The density of Ge3SnTe4 (Cm) should reach 5.942 g/cm³, within 0.005 g/cm³. The biaxial strain in the (001) plane needed for this is found from PET-OMat-S calculations in UPET 0.3.1. Calculations are available only at the following settings: -1.5, -1, -0.5 and 0 %.

At 0 %, the first run yields 5.926 g/cm³. The value so far is too low. Since stretching a crystal usually lowers its density, the next run uses -1 %, which gives 5.983 g/cm³. A straight line through the two latest runs gives about -0.28 %. Rounded to the nearest setting, -0.5 %, the run yields 5.951 g/cm³. Neither -0.5 % nor 0 % gives a result within the tolerance, although the target of 5.942 g/cm³ lies between their results and no setting exists between them. The closer of the two is -0.5 %, with 5.951 g/cm³. Linear interpolation puts the target near -0.32 %.